This search examines 12 crystals that contain niobium for a density of 7.43 g/cm³, with a tolerance of 0.40 g/cm³. Each candidate is calculated individually with r2SCAN, using VASP. Known values of the mean atomic mass are listed for each candidate in the table below.

```
candidate	structure	mean atomic mass (u)
TiTa2NbC4	P2/m	68.84
Na2TaNbO6	Fm-3m	41.58
Nb4AsP3	C2	67.43
TiNb2CN2	Pm	45.62
Nb2W3	I4/mmm	147.47
Nb4AlC3	P6_3/mmc	54.33
RbNbN2	R-3m	51.60
ZrHfTaNbO8	Cmm2	55.96
TaNbIr2	P4/mmm	164.57
HfTi2NbN4	P4/mmm	52.89
Ba3CaNb2O9	P6_3/mmc	52.12
TaNb3P3N	Pm	70.82
```

For crystals that contain niobium, earlier results indicate that the density is mostly higher where the mean atomic mass is higher. This trend is used to choose the next candidate. Starting with TaNbIr2, one obtains a density of 17.20 g/cm³. This is too high, so a crystal with a lower mean atomic mass is taken next. The choice is ZrHfTaNbO8, with a mean atomic mass of 55.96 u, and it gives 7.56 g/cm³. It is thus the crystal that was sought, and the search ends here.